Search among 10 crystals of two elements for a Fermi velocity of 10.249 ×10⁵ m/s within 0.300 ×10⁵ m/s, calculating one candidate at a time with PBE in Quantum ESPRESSO 7.5. The table gives the mean nearest-neighbour distance of each candidate, taken from earlier calculations.

```
candidate           mean nearest-neighbour distance (Å)
NiCu (WC type)                                   2.5061
SbO2 (fluorite)                                  2.3042
TiMo (P4/mmm)                                    2.6484
BiO2 (fluorite)                                  2.3894
MgAu (NiAs type)                                 2.7695
FePt2 (P-3m1)                                    2.6484
VSi (zinc blende)                                2.3986
Zn3Mo (Cu3Au type)                               2.7277
Mg3Al (Cu3Au type)                               3.0969
FeNi3 (R-3m)                                     2.5025
```

In earlier results for crystals of two elements, the Fermi velocity is mostly higher when the mean nearest-neighbour distance is larger. This is used to pick candidates. Beginning with FeNi3, the result is 2.678 ×10⁵ m/s. The value lies below the target, and a candidate with a larger mean nearest-neighbour distance is taken: MgAu (2.7695 Å), which gives 10.209 ×10⁵ m/s. This is the crystal sought, found after two runs.